### Searching among crystals of space group Pmm2 for a prescribed formation energy

Among 14 crystals of space group Pmm2, we look for one whose formation energy comes to -0.688 eV/atom within 0.040 eV/atom, calculating the formation energy with PBE+D3(BJ) in GPAW 26.7.0 for one candidate after another. For each of the candidates, the mean nearest-neighbour distance has been determined in previous calculations. The values are as follows.

```
candidate,mean nearest-neighbour distance (Å)
TaNbW2Se8,2.56
Nb2WSnSe4S4,2.52
SrPbAsBr,2.87
ReWMo2Se8,2.52
TiZnCl2O2,2.09
NbWTeS3,2.48
GaInSbAs,2.59
HfVW2S8,2.41
Ti2BrN2Cl,2.18
VW3S8,2.38
Hf2WMoSe8,2.58
NbReSn2S8,2.46
NbReWMoS8,2.40
TiSiS2,2.45
```

The candidates are chosen with a rule drawn from earlier results for crystals of space group Pmm2, in which those with a larger mean nearest-neighbour distance have mostly shown a higher formation energy.

Taking NbReWMoS8 as the first candidate, we obtain a formation energy of -0.918 eV/atom. Since the result falls short of the target, we turn to a larger mean nearest-neighbour distance and take NbWTeS3, with 2.48 Å, which gives -0.859 eV/atom. This is too low, so a crystal with a larger mean nearest-neighbour distance comes next: TaNbW2Se8, whose mean nearest-neighbour distance is 2.56 Å. It gives -0.688 eV/atom. This is the crystal that was sought, and the search ends here.